Goal of this workflow: among 12 crystals of three elements, find one whose cohesive energy is within 0.07 eV/atom of 2.32 eV/atom. The candidates are calculated one at a time in VASP 6.6.1 at the Hartree-Fock level. We started from structures that had been relaxed with r2SCAN.

The table below lists the mean atomic mass of each candidate, which is already known.

```
candidate  structure  mean atomic mass (u)
AlAgO2          P3m1                  41.7
GaAlN2        Pmc2_1                  31.2
Sr3PbO4        Pm-3m                  66.8
MgP2O6          C2/m                  20.2
BaSrO4          Cmmm                  48.2
SrPbO2        P4/mmm                  81.7
LiInTe2         P3m1                  94.2
Si3CN4            Pm                  19.0
MgBeC4          Cmmm                  13.6
AgGaS2          P3m1                  60.4
TeSeO6           R-3                  37.8
SrCd2O3         Immm                  60.1
```

Previous results for crystals of three elements show cohesive energy mostly decreasing as mean atomic mass increases, so the candidates are chosen with that in mind. For AgGaS2, the first candidate, we get 1.77 eV/atom. The result is below the target. Next is BaSrO4, whose mean atomic mass is lower at 48.2 u, and it comes out at 2.35 eV/atom. That matches 2.32 eV/atom within the tolerance, so this crystal is the one, found after two runs.